# The surface energy of CoMoSi (half-Heusler) as a function of the thickness of a film with (110) faces

To determine the thickness of a film with (110) faces at which CoMoSi (half-Heusler) attains a surface energy of 2.26 J/m², within 0.01 J/m², a series of PBEsol calculations was carried out in VASP. Calculations are available only at 3.9, 5.8, 7.8 and 9.7 Å, so the search is confined to these settings.

The first calculation, at 7.8 Å, gives 2.11 J/m². The result lies below the target. To find out which way to go, a further run at 5.8 Å was performed, which gives 2.27 J/m². This meets the target: at 5.8 Å the value is 2.27 J/m², reached after two runs.